We sought the biaxial strain in the (001) plane at which the band gap of KMgF3 (cubic perovskite) reaches 7.134 eV, within 0.020 eV. The band gap was calculated with PBEsol in VASP. Only 0, +1, +2 and +3 % are available as settings for the runs.

The first run, at +1 %, gives 7.022 eV. Since the result is too low, we tried 0 % to see the trend. It gives 7.130 eV. This meets the target within the tolerance. The search required two runs.